# Search among crystals of space group Pmn2_1 for a target minimum direct gap

This search runs through 11 crystals of space group Pmn2_1 one at a time, calculating the minimum direct gap with HSEsol in VASP 6.6.1, until one gives 3.655 eV within 0.100 eV. The structures used here come from a prior relaxation with PBE.

Known beforehand for all candidates is the mean atomic mass, given here:

| candidate | mean atomic mass (u) |
|---|---|
| FeTeSe | 87 |
| GeSnO4 | 43 |
| WSnO5 | 55 |
| HfNF | 70 |
| TiSiO4 | 23 |
| MgZnTe2 | 86 |
| ZrTiO4 | 34 |
| HfTiO4 | 48 |
| LiAgF2 | 38 |
| Li3VO4 | 17 |
| Li3PO4 | 14 |

Earlier results for crystals of space group Pmn2_1 show that those with a higher mean atomic mass mostly have a smaller minimum direct gap. This guides the choice of candidates.

1. The first candidate is WSnO5. Its minimum direct gap comes out as 2.360 eV.
2. The result falls short of the target. Next comes LiAgF2, whose mean atomic mass is lower at 38 u. Result: 3.410 eV.
3. A straight line through the last two results puts the target at a mean atomic mass of about 34 u. Of the remaining candidates, ZrTiO4 comes nearest (34 u) and gives 3.630 eV.

This matches 3.655 eV within the tolerance. The search ends here.